The task is set for NaSbTe2 (R-3m). At which strain along [0001] under uniaxial stress does its mean nearest-neighbour distance come to 3.1160 Å, within 0.0006 Å? Calculations with PBE+D3(BJ) in CP2K are used to answer this. No settings other than 0, +1.2, +2.4 and +3.6 % can be used for the runs.

The search is started at 0 %. The result is 3.1122 Å. The present value is too low. The side to search is set by a known relation: stretching a crystal usually moves its atoms apart. Accordingly +1.2 % is used. It yields 3.1162 Å. The target of 3.1160 Å is met at +1.2 %, with 3.1162 Å. All together, two runs were needed.